# Search for the pressure that gives MgS (rock salt) a target elastic constant C11

For MgS (rock salt), the pressure is varied until the elastic constant C11 equals 258.19 GPa within 5.00 GPa. All runs use PBEsol in Quantum ESPRESSO. The available settings are limited to 0, 3, 6, 9 and 12 GPa.

First, 0 GPa is tried, giving 153.15 GPa. The result from the first run, made at one end of the settings, is too low. The search is thus confined to one side, and 6 GPa follows. The value obtained is 206.70 GPa.

A linear estimate from the last two runs puts the target near 11.8 GPa. The closest setting available is 12 GPa, which gives 257.77 GPa. With this, the target of 258.19 GPa is matched within the tolerance. The search ends here.